Problem: at which biaxial strain in the (001) plane does the minimum direct gap of AlGa3In2As6 (Cm) reach 0.742 eV, to within 0.007 eV? This is answered by calculations with r2SCAN in VASP. Calculations can only be run at the following settings: -2.4, -1.2, 0, +1.2 and +2.4 %.

A first calculation at 0 % yields 0.689 eV. Too low, but the direction cannot be judged from one point. A second run at +1.2 % gives 0.600 eV.

A straight line through the two latest results meets the target near -0.7 %, so the next run is at -1.2 %: 0.747 eV. This meets the target: at -1.2 % the value is 0.747 eV, against 0.742 eV, after three runs.